## A target ionisation energy among single layers

This section searches 10 single layers for one with an ionisation energy of 7.7 eV, to within 0.1 eV. Candidates are calculated one at a time with HSE06 in the unnamed plane-wave code. The crystal structures were not relaxed with the method used for the properties but, in a preceding step, with PBEsol. The following table collects the band gap of every candidate, taken from earlier calculations.

| candidate | band gap (eV) |
|---|---|
| Li3AlGa2S6 | 3.90 |
| SnS2 | 2.46 |
| Li3ScGa2S6 | 3.56 |
| SbBrO | 2.43 |
| SnO2 | 4.41 |
| GaInSe2 | 2.13 |
| NiPO3 | 4.11 |
| PdPtCl4 | 2.76 |
| SnSe2 | 1.44 |
| Li3Ga2FeS6 | 2.19 |

For single layers, it is known from earlier results that the band gap and the ionisation energy mostly rise together: those with a larger band gap tend to have a higher ionisation energy. This served as a guide in choosing. For SnSe2, the first candidate, the ionisation energy is 6.5 eV. This is too low, so a crystal with a larger band gap is tried next: SnS2, whose band gap is 2.46 eV. It gives 7.4 eV. A linear estimate from the two most recent results places the target near a band gap of 2.80 eV. Among the crystals left, PdPtCl4, with 2.76 eV, is closest and yields 7.3 eV. For PdPtCl4, the value moved away from the target rather than towards it. The band gap therefore does not determine the outcome on its own, and the search goes on. With the result too low, Li3ScGa2S6 is chosen next for its larger band gap of 3.56 eV. It gives 7.6 eV. With this result the search is complete: this crystal is the one that was looked for, and it took four runs to find it.